**Picking one of the crystals that contain scandium by its band gap**

Which of 16 crystals that contain scandium has a band gap of 0.508 eV, within 0.100 eV? To find out, I calculated the band gap for one candidate at a time. I used PBEsol in VASP. The next table shows one value per candidate. It is the mean nearest-neighbour distance, taken from earlier calculations.

| candidate | structure | mean nearest-neighbour distance (Å) |
|---|---|---|
| ScNbGe4 | I422 | 2.7279 |
| ScCN2F | Cmcm | 1.5618 |
| LaSc3N4 | P-43m | 2.1499 |
| ScZn5 | P6/mmm | 2.5984 |
| ScGaIn2Sb4 | P3m1 | 2.7632 |
| ScHO2 | Pmn2_1 | 1.4203 |
| ScAlN2 | P-3m1 | 2.1260 |
| PrScZnAg | P4mm | 2.9138 |
| MgSc2SnO6 | Imm2 | 2.0148 |
| SrSc2TiO6 | R32 | 1.9611 |
| SrCaScGeO6 | F-43m | 2.0677 |
| ScZrIr4 | F-43m | 2.7386 |
| Sc2AlGaAs4 | Amm2 | 2.5116 |
| Y2ScInN4 | R-3m | 2.3388 |
| Sc3AlInN5 | I4mm | 2.1296 |
| Ca2ScNbO6 | Pmm2 | 2.0069 |

Among crystals that contain scandium, a larger mean nearest-neighbour distance mostly goes with a smaller band gap. This is known from earlier results. It helps us choose the next candidate.

First, Ca2ScNbO6 is calculated. The result is 2.441 eV. This is too high. The next choice is ScNbGe4, which has a larger mean nearest-neighbour distance of 2.7279 Å. Its result is 0.000 eV. The last two results define a straight line. On this line, the target lies at a mean nearest-neighbour distance of about 2.5779 Å. The next candidate is ScZn5, with 2.5984 Å. It gives 0.000 eV. The value lies below the target. A crystal with a smaller mean nearest-neighbour distance is therefore next. This is Sc2AlGaAs4, at 2.5116 Å. The result is 0.465 eV. This crystal meets the target. No further candidates need to be checked.